I looked for the strain along [001] under uniaxial stress that brings the Fermi velocity of Al2CuAg (Cm) to 9.875 ×10⁵ m/s, within 0.010 ×10⁵ m/s, using PBE in VASP and trying one setting after another. Bear in mind that the calculations can be set up at -0.8, 0, +0.8 and +1.6 % and at no other settings.

To begin with I tried 0 %, which gave 9.971 ×10⁵ m/s. It was too high, and without a second point I had no idea which way to go, so I ran +1.6 % as well, giving 9.725 ×10⁵ m/s. On a straight line through the previous two points the target falls at about +0.62 %. Taking the nearest setting, +0.8 %, gave 9.875 ×10⁵ m/s. Since this lies within the tolerance, the search was complete after three runs.